### Target electron affinity within single layers

Among 12 single layers, one with an electron affinity of 5.4 eV is sought. The tolerance is 0.1 eV. Calculations run one by one with SIESTA and PBE.

The band gap of every candidate is known from earlier calculations. It is listed below.

| candidate | band gap (eV) |
|---|---|
| ScTeCl | 2.02 |
| PbS | 1.40 |
| Bi6Te6Se2S | 0.95 |
| Hf3Se2S4 | 0.94 |
| SrBi2O4 | 2.58 |
| PbCl2 | 3.10 |
| Pb2SO | 1.35 |
| BAs | 0.87 |
| SiF4 | 6.47 |
| PtSn3S8 | 1.59 |
| TaInP2Br2 | 0.39 |
| ZrMoS4 | 0.00 |

Among single layers, a larger band gap mostly goes with a smaller electron affinity. This rule comes from earlier results. It is used to pick the next candidate.

The calculation for Hf3Se2S4 comes first. Its electron affinity is 5.0 eV. The result falls short. Next comes TaInP2Br2, with a smaller band gap of 0.39 eV. The calculation gives 5.4 eV. This is the crystal sought. The search stops after two runs.